## Screening crystals of four elements by volume per atom

Which of 12 crystals of four elements has a volume per atom of 11.309 Å³, within 0.100 Å³? Volume per atom is calculated one candidate at a time with r2SCAN in the unnamed code.

The candidates, with mean atomic mass as already known:

| candidate | mean atomic mass (u) |
|---|---|
| SrHfAl2O6 (Imm2) | 41.61 |
| Ta2NbVN4 (P3m1) | 70.22 |
| Sc6Al3GaN10 (Amm2) | 28.02 |
| Ca2TiRuO6 (I4/m) | 32.51 |
| BaSn2PbO6 (Amm2) | 67.79 |
| Na2AlNiF7 (Imma) | 24.06 |
| LaLuGa2O6 (R32) | 54.93 |
| BaCaHf2O6 (I4mm) | 63.04 |
| Ca2LaRuO6 (R-3) | 41.61 |
| NbVBC (P3m1) | 41.67 |
| Li4HfCO6 (C2) | 26.19 |
| MgGeSn2O6 (R3) | 43.03 |

Earlier results for crystals of four elements show that those with a higher mean atomic mass mostly have a larger volume per atom. This guides the choice.

The first candidate, SrHfAl2O6, gives 10.292 Å³. The value lies below the target, and a candidate with a higher mean atomic mass is taken: LaLuGa2O6 (54.93 u), which gives 11.292 Å³. That meets the target. The search ends with this crystal after two runs.